Matching the c-axis phonon-limited resistivity at 300 K of HfH2 (I4/mmm) to a target by changing the biaxial strain in the (001) plane

At which biaxial strain in the (001) plane does the c-axis phonon-limited resistivity at 300 K of HfH2 (I4/mmm) reach 11.07 μΩ cm, within 0.20 μΩ cm? We answer this with PBEsol calculations in the unnamed plane-wave code. The choice of setting is limited to -1.6, -0.8, 0, +0.8 and +1.6 %.

The first run, at 0 %, gives 11.69 μΩ cm. This lies above the target. A second setting, +0.8 %, is tried to find the direction. The result is 10.96 μΩ cm. The result meets the target of 11.07 μΩ cm within the tolerance. The search ends after two runs.